# Volume per atom of TaB2 (P6/mmm) as a function of strain along [11-20] under uniaxial stress

The volume per atom of TaB2 (P6/mmm) was to be brought to 8.97 Å³, within 0.01 Å³, by choice of the strain along [11-20] under uniaxial stress. The runs used PBEsol in Quantum ESPRESSO. No runs were possible between or beyond the listed settings, which were -3.6, -2.4, -1.2 and 0 %.

A first run at -3.6 % gave 8.87 Å³. Because stretching a crystal usually gives it more volume and the value so far was too low, the setting -1.2 % was tried next. It gave 8.97 Å³. That met the target of 8.97 Å³ within the tolerance, so the search stopped.